Determination of the biaxial strain in the (010) plane at which WMo3Te8 (Pmm2) reaches a specified density

The following runs, performed with rev-vdW-DF2 in VASP, seek the biaxial strain in the (010) plane that brings the density of WMo3Te8 (Pmm2) to 8.341 g/cm³, with a tolerance of 0.020 g/cm³. Calculations are available only at the following settings: -1.6, -0.8, 0, +0.8 and +1.6 %.

The initial setting is 0 %, and the corresponding result is 8.136 g/cm³. So far the result is too low. It is known that stretching a crystal usually lowers its density. The search therefore moves to -1.6 %, which yields 8.333 g/cm³. This value meets the target of 8.341 g/cm³ within the tolerance, which concludes the search.